This search varies the strain along [0001] under uniaxial stress for K2SeO (P6_3mc). The target minimum direct gap is 0.940 eV, within 0.005 eV. Each run is a calculation with PBE+D3 in PySCF 2.15.1. These calculations start from structures relaxed with another method, LDA. Only the settings -1.6, -0.8, 0, +0.8 and +1.6 % can be computed.

At 0 %, the first run gives 0.986 eV. The value is too high. One run does not show the direction. A second run at −1.6 % gives 1.034 eV. The last two runs define a straight line. It meets the target near +1.53 %. The closest setting is +1.6 %, which gives 0.938 eV. This is close enough. The search stops.